## Finding the strain along [001] under uniaxial stress at which Si3Ge3N8 (C2) has the desired volume per atom

Runs with PBEsol in VASP were used to locate the strain along [001] under uniaxial stress at which the volume per atom of Si3Ge3N8 (C2) equals 10.39 Å³ to within 0.01 Å³. Only -3, -2, -1 and 0 % are available as settings for the runs.

At 0 %, the first calculation gives 10.42 Å³.
So far the value is too high. The next setting follows from the fact that stretching a crystal usually gives it more volume, which points to −2 %. Its result is 10.36 Å³.
From the last two runs, a linear estimate lands at about −1.0 %. At −1 %, the closest setting available, the result is 10.39 Å³.
At −1 % the result is 10.39 Å³, so the target is met after three runs.